### Matching a target longitudinal speed of sound within crystals that contain copper

The aim is to identify, among 12 crystals that contain copper, a crystal with a longitudinal speed of sound of 4.839 km/s within 0.070 km/s, calculating the longitudinal speed of sound of one candidate after another with MACE-MPA-0 in MACE. The table below lists the mean nearest-neighbour distance for each candidate, taken from earlier calculations.

```
candidate      structure  mean nearest-neighbour distance (Å)
NaCuO             P4/mmm                               2.0440
AlIn3Cu4O8          P2/m                               1.9259
Co3Cu               Cmmm                               2.4890
ZrCdCu2          Heusler                               2.7823
Cu4TeSe5            I4/m                               2.5791
InCuSi2O6             R3                               1.8545
Al2CuAg              R3m                               2.6564
Zn2AlCu5          I4/mmm                               2.5989
SrCu7O12            Im-3                               1.9365
Al2Ni2Cu3Ag3          Pm                               2.5771
NiCuPtMo9           P4mm                               2.7220
Cu3Pd         Cu3Au type                               2.6336
```

Earlier results for crystals that contain copper show that those with a larger mean nearest-neighbour distance mostly have a lower longitudinal speed of sound, and this guides the choice of candidates.

The calculation for InCuSi2O6, the first candidate, yields a longitudinal speed of sound of 6.920 km/s. Since the result lies above the target, the next candidate should have a larger mean nearest-neighbour distance. The crystal NiCuPtMo9, with 2.7220 Å, gives 5.478 km/s. To bring the result down, a crystal with a larger mean nearest-neighbour distance is needed, and ZrCdCu2, with a mean nearest-neighbour distance of 2.7823 Å, gives 4.664 km/s. After three runs, the closest result remains that of ZrCdCu2, at 4.664 km/s. The search rule and the values obtained so far indicate that the wanted crystal has a mean nearest-neighbour distance between 2.7220 Å and 2.7823 Å, and as no untried candidate lies in that range, the search ends without a match.